The search concerns 10 crystals of space group Imm2, and the goal is a minimum direct gap of 2.3 eV, within 0.1 eV. With PBE in VASP, the candidates are calculated one at a time.

The table that follows lists the volume per atom of each candidate, taken from earlier calculations.

| candidate | volume per atom (Å³) |
|---|---|
| BaCaHf2O6 | 13.99 |
| Hf2SiGeO8 | 10.85 |
| Na2Sb2SeO3 | 20.13 |
| Zn2CdTeS2 | 24.95 |
| YAlGaN3 | 11.19 |
| KNa2AuO2 | 21.15 |
| Ga5SbP4 | 22.43 |
| Si5Ge | 20.91 |
| Ga5AsP4 | 21.38 |
| Si2Sn | 25.11 |

Previous results for crystals of space group Imm2 indicate that a larger volume per atom mostly comes with a smaller minimum direct gap. Candidates are chosen with this in mind.

The first candidate is YAlGaN3, whose minimum direct gap comes out at 1.4 eV.

The result lies below the target. The next candidate therefore has a smaller volume per atom, namely Hf2SiGeO8 at 10.85 Å³, and gives 2.3 eV.

Thus Hf2SiGeO8 is the crystal sought, with a value of 2.3 eV, found after two runs.